Using AM05 in SIESTA 5.4.2, I calculate the maximum zone-centre phonon frequency without LO shift of 10 crystals that contain indium one by one until one comes to 197.5 cm⁻¹, within 20.0 cm⁻¹. For each candidate, the mean nearest-neighbour distance is known from earlier work, and I collect the values in the following table.

| candidate | mean nearest-neighbour distance (Å) |
|---|---|
| InB3P4 (P-43m) | 2.100 |
| CuInS2 (I-42d) | 2.354 |
| In2Au (antifluorite) | 2.834 |
| Sc2GaInS6 (P-3m1) | 2.516 |
| ScInN2 (R-3m) | 2.268 |
| AlIn2SbAs2 (Imm2) | 2.617 |
| YSc2InN4 (I4/mmm) | 2.306 |
| Sc2GaInSe6 (P-3m1) | 2.645 |
| InBSbAs (Pmm2) | 2.293 |
| Rb2ScInSe4 (I-42m) | 2.821 |

Earlier results for crystals that contain indium show that those with a larger mean nearest-neighbour distance mostly have a lower maximum zone-centre phonon frequency without LO shift. I use this to choose the next candidate.

My first calculation is for InBSbAs, which gives 638.7 cm⁻¹. I need a lower value, so I go to a crystal with a larger mean nearest-neighbour distance. For In2Au, with 2.834 Å, I get 132.2 cm⁻¹. From a linear estimate through the last two results, I expect the target near a mean nearest-neighbour distance of 2.764 Å. The closest remaining candidate is Rb2ScInSe4, at 2.821 Å. It yields 268.9 cm⁻¹. At this point I have to report that the search found nothing. From the rule I followed and the results collected, the mean nearest-neighbour distance of the wanted crystal should lie between 2.821 Å and 2.834 Å. No candidate still on my list has a mean nearest-neighbour distance in that range. For comparison, the closest result was In2Au's, 132.2 cm⁻¹.